The aim is to find the pressure for which ScAlO3 (R3c) has a density of 4.19 g/cm³, with a tolerance of 0.01 g/cm³. Each run is a calculation with PBEsol in GPAW. Calculations are available only at the following settings: 0, 2, 4 and 6 GPa.

We start at 0 GPa, which gives 4.06 g/cm³. We know that pressure raises the density. With the value too low, the next run uses 2 GPa and gives 4.11 g/cm³. Drawing a straight line through the last two results, we expect the target at about 5.2 GPa. The run at 6 GPa, the nearest setting we can use, gives 4.19 g/cm³. This meets the target within the tolerance. In total the search took three runs.